The lattice parameter b of Sn2Se6C (C222) depends on the pressure. The aim is a value of 12.76 Å, within 0.01 Å. The runs use PBEsol in VASP 6.6.1. Calculations are available only at 0, 1.5, 3, 4.5 and 6 GPa.

The starting point is 0 GPa. There the value is 12.90 Å. A result that is too high calls for a change of setting. The change is chosen because pressure usually shortens the lattice parameters. 1.5 GPa is taken next. It yields 12.82 Å. A linear estimate gives about 2.6 GPa. The run is made at 3 GPa, as close as the settings allow. The result is 12.76 Å. The result matches the target of 12.76 Å within the tolerance. No further run is needed.